**Selection of a crystal with a given mean nearest-neighbour distance from crystals of three elements**

The task is to find, among 15 crystals of three elements, one whose mean nearest-neighbour distance equals 2.53 Å within 0.04 Å. Each candidate is calculated in turn with UPET at the PET-OMat-S+D3(BJ) level. For each candidate, the mean atomic mass is available in advance, as shown below.

```
candidate         structure  mean atomic mass (u)
Al4GaP5                 R3m                  33.3
MgZnO2                 R-3m                  30.4
ScAgCl4                P2/m                  49.1
RbMnF3     cubic perovskite                  39.5
NbBiC2                  R3m                  81.5
SrZrO3                 Cmcm                  45.4
AuBiCl4                C2/m                  91.3
Sc2AlN3                  R3                  26.5
Hg4Te3Se                 Cm                 158.0
ZnSnP2                I-42d                  61.5
LaSCl                P4/nmm                  68.8
Sb2Te2Se               R-3m                 115.5
Na4TeO5                 P-1                  30.0
CsCaBr3    cubic perovskite                  82.5
SnPbBr6                  R3                 100.7
```

In earlier results for crystals of three elements, the mean atomic mass and the mean nearest-neighbour distance mostly rise together: a higher mean atomic mass is accompanied by a larger mean nearest-neighbour distance. The choice of candidates follows this trend.

Starting with AuBiCl4, the result is 2.69 Å. The value exceeds the target. Next, LaSCl is chosen for its lower mean atomic mass (68.8 u), and 2.88 Å is obtained. The result for LaSCl moved away from the target, contrary to the rule of thumb, so the mean atomic mass is evidently not the only factor. The search is continued. As the value lies above the target, MgZnO2 is selected, having a lower mean atomic mass of 30.4 u. It gives 2.12 Å. By a straight line through the last two points, the target lies near a mean atomic mass of 51.1 u. ScAgCl4, with 49.1 u, comes closest and gives 2.52 Å. The search is ended here, since this crystal is the one sought. It was found after four runs.